The aim is to find, among 16 crystals of space group Immm, one with a volume per atom of 13.2 Å³, give or take 0.6 Å³. Candidates are calculated one by one with PBEsol in VASP.

The table below gives the known mean atomic mass of each candidate.

| candidate | mean atomic mass (u) |
|---|---|
| MgHg2TeSe2 | 119 |
| Nb2MoSnO8 | 44 |
| Hf2TiC3 | 73 |
| Ta3NbO8 | 64 |
| Al2GaN3 | 28 |
| NbV2CN2 | 39 |
| InCd3 | 113 |
| Y2AlSi2 | 52 |
| ZrVSi2 | 50 |
| ZnPb2TeSe2 | 128 |
| Ag3H2S | 60 |
| Au5Br2Cl3 | 125 |
| Ag2Au3 | 161 |
| CuAg2PdSn2 | 104 |
| Gd2TiN3 | 67 |
| ZrTa2C3 | 82 |

In earlier results for crystals of space group Immm, a larger volume per atom mostly came with a higher mean atomic mass, so the mean atomic mass serves as a guide.

For the first candidate, Al2GaN3, the calculated volume per atom is 8.7 Å³. Since the value falls short, we turn to Ag3H2S, with a higher mean atomic mass of 60 u. The result is 13.5 Å³. This crystal meets the target, so the search is done.